### Identifying a crystal with a set formation energy among crystals of space group I4/mmm that contain silicon

We seek, among 9 crystals of space group I4/mmm that contain silicon, a crystal whose formation energy equals −1.031 eV/atom to within 0.020 eV/atom. Each candidate is computed in turn with LDA in Quantum ESPRESSO 7.5.

As a starting point, the table below gives the mean nearest-neighbour distance of each candidate from earlier calculations.

```
candidate	mean nearest-neighbour distance (Å)
CaRh2Si2	2.50
YPd2Si2	2.51
HfPd2Si2	2.44
NiSi2	2.28
AlGaNi12Si2	2.41
ZrPd2Si2	2.45
HfNi2Si2	2.34
HfCo2Si2	2.32
Li2SiN2	1.76
```

The choice of candidates relies on a trend from earlier results for crystals of space group I4/mmm that contain silicon: a larger mean nearest-neighbour distance mostly goes with a lower formation energy.

1. For ZrPd2Si2, the first candidate, the calculated formation energy is −0.871 eV/atom.
2. A larger mean nearest-neighbour distance is needed, and YPd2Si2 (2.51 Å) is calculated next, returning −1.027 eV/atom.

Since this agrees with the target of −1.031 eV/atom, the search ends with this crystal.